## Crystals of space group I-4m2: screening for a target mean nearest-neighbour distance

Among 13 crystals of space group I-4m2, a crystal with a mean nearest-neighbour distance of 2.5127 Å is sought, within a tolerance of 0.0300 Å. Each candidate is calculated in turn, with MACE-MPA-0+D3(BJ) in MACE. The candidates and their known values of the mean atomic mass are listed below.

| candidate | mean atomic mass (u) |
|---|---|
| AlIn2N3 | 50 |
| YTaO4 | 56 |
| Al2In3As5 | 77 |
| Al3AsP2 | 36 |
| RbGaH4 | 27 |
| ZrHfTi2O8 | 41 |
| GaIn2As3 | 87 |
| CdHg4S5 | 108 |
| Al3Sb2P | 59 |
| AlGa4P5 | 46 |
| YSc2InN4 | 44 |
| Zr5HfSi2O16 | 39 |
| ScNbSiGeO8 | 31 |

In earlier work on crystals of space group I-4m2, crystals with a higher mean atomic mass have mostly shown a larger mean nearest-neighbour distance. The next candidate is chosen with this in mind.

Starting with ZrHfTi2O8, the result was 1.8595 Å.

Too low. Following the rule of thumb, GaIn2As3 was chosen next for its higher mean atomic mass of 87 u, and it gave 2.5699 Å.

Drawing a straight line through the previous two results pointed to a mean atomic mass of about 83 u. Among those left, Al2In3As5 (77 u) was closest. Its result was 2.5536 Å.

A linear estimate from the last two results placed the target at a mean atomic mass of about 52 u. The nearest candidate left was AlIn2N3 (50 u), which gave 2.0382 Å.

As the value is too low, the search moved to a higher mean atomic mass, choosing Al3Sb2P (59 u). The calculation gave 2.5193 Å.

The result matches the target of 2.5127 Å, so this is the crystal that was looked for. The search took five runs.